A series of PBE calculations with GPAW 26.7.0 was used to identify the thickness of a film with (11-20) faces at which the mean nearest-neighbour distance of NbN (WC type) comes to 2.1438 Å, within 0.0020 Å. Calculations are available only at the following settings: 4.4, 5.9, 7.4 and 8.9 Å.

The search started at 4.4 Å with a result of 2.1117 Å. The first run used the extreme setting and returned a value that was too low. This left settings on a single side of it, of which 5.9 Å was tried next. The result was 2.1151 Å. The direction was correct but the step too small, and a further run at 7.4 Å yields 2.1437 Å. With the target of 2.1438 Å reproduced within the tolerance, the search is complete.